## On the biaxial strain in the (001) plane required for a given in-plane stress of MgO (rock salt)

To find the biaxial strain in the (001) plane at which MgO (rock salt) has an in-plane stress of 2.535 GPa (within 0.500 GPa), I ran a series of PBE calculations in CP2K. No settings other than -1.6, -0.8, +0.8 and +1.6 % can be used for the runs.

At +1.6 %, the calculation gives 4.294 GPa. At this point the result is too high. It is known that more stretching needs more tensile stress, so the search moves to +0.8 %. This gives 2.259 GPa. This meets the target within the tolerance. The search is complete after two runs.